Searching among crystals that contain tin for a chosen effective electron mass

Calculations with LDA, run in GPAW, are used here to find which of 16 crystals that contain tin has an effective electron mass of 0.285 mₑ, within a tolerance of 0.020 mₑ, testing one candidate at a time. The crystal structures used here had been relaxed beforehand with a different method, PBE. Earlier calculations already provide the minimum direct gap of each candidate, as listed below.

| candidate | structure | minimum direct gap (eV) |
|---|---|---|
| Sn2CO6 | C222 | 1.4 |
| Ba2SrSn3O9 | P-3m1 | 0.6 |
| SiGeSn2O8 | Immm | 1.0 |
| Si4SnC5 | P3m1 | 2.5 |
| Si2SnC3 | Imm2 | 1.2 |
| GeSnO4 | P-42_1m | 0.5 |
| SnSiO4 | P2_1 | 2.4 |
| HfSi2SnO8 | I-4m2 | 2.5 |
| SnSiO4 | P2 | 2.5 |
| Hf2SiSnO8 | P2 | 3.6 |
| MgSnP2 | I-42d | 1.0 |
| Si4SnC5 | Imm2 | 1.0 |
| SiGe2SnO8 | P2 | 1.8 |
| Hf2SiSnO8 | Cmm2 | 2.6 |
| Ge2Sn2Te3Se | Cm | 0.4 |
| GeSnO3 | Amm2 | 2.0 |

Earlier results for crystals that contain tin show that those with a larger minimum direct gap mostly have a larger effective electron mass as well. This trend guides the choice among the candidates.

1. The calculation for Ba2SrSn3O9, the first candidate, gives 0.133 mₑ.
2. Too low, so we move to a larger minimum direct gap. The choice is MgSnP2, whose minimum direct gap is 1.0 eV, and its result is 0.103 mₑ.
3. Against expectation, the result for MgSnP2 is further from the target than before. The minimum direct gap is only part of the story, and the search proceeds. Since the value falls short, the search moves to Sn2CO6, whose minimum direct gap of 1.4 eV is larger. It gives 0.465 mₑ.
4. Following a straight line through the latest pair of results gives a minimum direct gap of about 1.2 eV. At 1.2 eV, Si2SnC3 is the closest candidate left, and it gives 0.295 mₑ.

With this, the target of 0.285 mₑ is met within the tolerance, and the search among the crystals is over.